Which of the crystals that contain tellurium has the wanted elastic constant C44

We search 9 crystals that contain tellurium for an elastic constant C44 of 16 GPa, within 1 GPa, calculating one candidate at a time with PBEsol in SIESTA. Earlier calculations provide the volume per atom for each of the candidates, which we collect in the table below.

| candidate | volume per atom (Å³) |
|---|---|
| Sn2TeS (P4/mmm) | 28.230 |
| NbAu3Te3Se (R3m) | 29.829 |
| Zn4TeS3 (P3m1) | 21.732 |
| Hg4TeS3 (P3m1) | 27.830 |
| ZnTe (P6_422) | 25.990 |
| MgHg2Te3 (P3m1) | 34.463 |
| Pd3Bi2Te2 (R-3m) | 22.460 |
| Zn4TeO7 (F-43m) | 13.421 |
| Al3CuAs2Te2 (P-4m2) | 25.311 |

To decide which candidate to try, we rely on earlier results for crystals that contain tellurium, in which those with a larger volume per atom mostly have a lower elastic constant C44.

We start with MgHg2Te3 and obtain an elastic constant C44 of 10 GPa.

As this falls short, the next choice is Sn2TeS, whose volume per atom of 28.230 Å³ is smaller, and its result is 16 GPa.

The search is thus finished after two runs, since this crystal is the one we set out to find.